### Search over share of Ga replaced by Al for the target lattice parameter b of Ga3InO6 (Cm)

This entry tracks a search for the share of Ga replaced by Al that brings the lattice parameter b of Ga3InO6 (Cm) to 3.117 Å, within 0.004 Å, using MACE-MPA-0 calculations in MACE. Bear in mind that we can only look at 0, 33.3, 66.7 and 100 %, since those are the settings for which runs can be done here.

Starting from 100 %, the first result is 3.065 Å. The first run sat at one end of the available settings and its value came out too low. That leaves only the settings on one side, so the next run uses 33.3 %, which gives 3.126 Å. The target lies between the results at 33.3 % and 100 %, so the next run is at 66.7 %, between the two. It gives 3.104 Å. No setting reaches the target within the tolerance. The target of 3.117 Å lies between the results for 33.3 % and 66.7 %, which are neighbours, but neither is close enough. The nearer one is 33.3 %, with 3.126 Å. A straight line between the two results would hit the target at about 47 %.

For reference, here are the runs from this entry in the order in which they were done.

<table>
<tr><th>share replaced (%)</th><th>b (Å)</th></tr>
<tr><td>100</td><td>3.065</td></tr>
<tr><td>33.3</td><td>3.126</td></tr>
<tr><td>66.7</td><td>3.104</td></tr>
</table>